To find the thickness of a film with (11-20) faces at which CoPd (R-3m) has a mean nearest-neighbour distance of 2.5230 Å, within 0.0030 Å, a series of PET-OMat-S calculations was run in UPET. Only the settings 5.4, 6.7, 8 and 9.4 Å were available for the runs.

The first run, at 6.7 Å, gives 2.5053 Å. To learn which way the value moves, a second run is made at 9.4 Å, since the result so far is too low. This run gives 2.5213 Å. The result lies within the tolerance, and the search is complete after two runs.